For CaZn2As2 (P-3m1), the minimum direct gap depends on the pressure. This search finds the pressure that gives a minimum direct gap of 0.580 eV, within 0.010 eV. The calculations are done with PBEsol in FLEUR. Runs are possible only at the following settings: 0, 2, 4 and 6 GPa.

The search starts at 0 GPa. The result is 0.445 eV. With 4 GPa, the second run gives 0.584 eV. It is chosen because the first run, made at the end of the range, gave a value that is too low. Only one side of the range was left to search. The target of 0.580 eV is reached within the tolerance. The search stops after two runs. The exact target of 0.580 eV corresponds to about 3.88 GPa, interpolated from the runs.